At which share of Te replaced by S does the mean nearest-neighbour distance of ZnTe (zinc blende) reach 2.6527 Å, within 0.0200 Å? To answer this, calculations with r2SCAN in the unnamed plane-wave code are run at several settings. The settings available for the runs are limited to 0, 25, 50, 75 and 100 %.

We begin at 50 %, where the calculation yields 2.4453 Å. The value so far lies below the target. Since one run cannot show the direction to go, we try 75 % next and obtain 2.3935 Å. The direction proved wrong, so we go to the other side, to 25 %, where the result is 2.4892 Å. The previous step moved toward the target without reaching it. We therefore continue to 0 %, where the result is 2.6473 Å. This meets the target of 2.6527 Å within the tolerance, and so the search is finished.